Goal: find the share of S replaced by Se at which CdS (zinc blende) has a density of 5.18 g/cm³ within 0.04 g/cm³, using PBEsol calculations in Quantum ESPRESSO. Runs are possible only at 0, 25, 50, 75 and 100 %.

A first calculation at 75 % returns 5.46 g/cm³.

One point cannot show which way lowers the value, so a second run is made at 25 %: 5.06 g/cm³.

Following a straight line through the last two runs leads to about 40 %. At 50 %, nearest to that, the result is 5.27 g/cm³.

Between 25 % and 50 % lies the target, 5.18 g/cm³, but neither of these neighbouring settings comes within the tolerance. 50 % gives the closest result, 5.27 g/cm³. Interpolating linearly between the two results gives an estimate of about 39 %.

Each run named in the text is listed here, earliest first.

```
share replaced (%)  density (g/cm³)
75                             5.46
25                             5.06
50                             5.27
```